Which of 9 crystals that contain zinc has an elastic constant C44 of 135.73 GPa, within 2.00 GPa? The elastic constant C44 is calculated for one candidate at a time, with PET-OMat-S in UPET 0.3.1.

The volume per atom of each candidate is known from earlier calculations. The table below lists them.

| candidate | volume per atom (Å³) |
|---|---|
| ZnGeN2 (I-42d) | 11.721 |
| ZnGeN2 (P3m1) | 11.959 |
| LiCe2ZnIn2 (P-6m2) | 23.657 |
| Sr2Zn5Ag5 (P6mm) | 20.828 |
| ZnNi2Si (Heusler) | 11.499 |
| MgZn2Cu (Heusler) | 14.828 |
| LiZnAsO4 (I-4) | 13.440 |
| ZrZnCu2S4 (I-4) | 20.237 |
| Mg3Zn2CdTe6 (P3m1) | 33.184 |

Known trend for crystals that contain zinc: as volume per atom rises, elastic constant C44 mostly falls. The choice of candidates follows this. The first candidate is Sr2Zn5Ag5. Its elastic constant C44 comes out as 23.94 GPa. The result is below the target. ZnGeN2 (I-42d) has a smaller volume per atom (11.721 Å³) and is tried next. It gives 135.16 GPa. This is the crystal the search was for. The search ends.